The question was at which biaxial strain in the (0001) plane the volume per atom of LuYN2 (P-3m1) would reach 14.33 Å³, within 0.04 Å³, and we answered it with HSE06 calculations in VASP. Only the settings -1.2, 0, +1.2 and +2.4 % are admissible for the calculations.

At +2.4 %, the starting point, the calculation gave 14.56 Å³.

At this point the value was too high. We knew that stretching a crystal usually gives it more volume, so we moved to +1.2 %, which gave 14.30 Å³.

That fell inside the tolerance, and we were done after two runs.